Using PBE in the unnamed plane-wave code, we calculate the band gap of 8 crystals of space group P1 that contain tellurium one by one until one reaches 0.52 eV, within 0.06 eV.

For all candidates the mean atomic mass is known beforehand. The table below gives it.

\begin{tabular}{lr}
\hline
candidate & mean atomic mass (u) \\
\hline
InAg9Te8Se2 & 113.22 \\
Zn5Be2CdHg4Te12 & 116.29 \\
Be3TeF4 & 28.83 \\
MgZnBeCdTe4 & 90.19 \\
Zn4Ag4SiSnTe6Se4 & 96.06 \\
In5Bi7Te5Se7 & 134.49 \\
SnTe & 123.16 \\
Bi2Te2O3 & 103.02 \\
\hline
\end{tabular}

For crystals of space group P1 that contain tellurium, previous results suggest a simple guide: where the mean atomic mass is higher, the band gap is mostly smaller. The candidates are picked with this in mind. The first calculation, for MgZnBeCdTe4, gives a band gap of 1.61 eV. Since the result lies above the target, we turn to a crystal with a higher mean atomic mass. This is Zn5Be2CdHg4Te12, at 116.29 u, and it gives 0.50 eV. This crystal is the one that was looked for, so the search ends here.